**The biaxial strain in the (001) plane required for a chosen mean nearest-neighbour distance in TiGeO4 (F-43m)**

For TiGeO4 (F-43m), which biaxial strain in the (001) plane brings the mean nearest-neighbour distance to 1.757 Å, within 0.001 Å? Each trial is a PBE calculation in VASP. The available settings are -4.5, -3, -1.5 and 0 %. There are no runs at any other setting.

First run, at 0 %: 1.761 Å. Current value: too high. The physics says that stretching a crystal usually moves its atoms apart, so the next setting is −3 %, and it yields 1.753 Å. A straight line through the last two runs reaches the target at about −1.5 %. The nearest available setting is −1.5 %, which gives 1.756 Å. That is close enough to 1.757 Å, within the tolerance, so the search ends after three runs.

All runs so far, in the sequence in which they were made, are collected below.

| strain (%) | mean nearest-neighbour distance (Å) |
|---|---|
| 0 | 1.761 |
| −3 | 1.753 |
| −1.5 | 1.756 |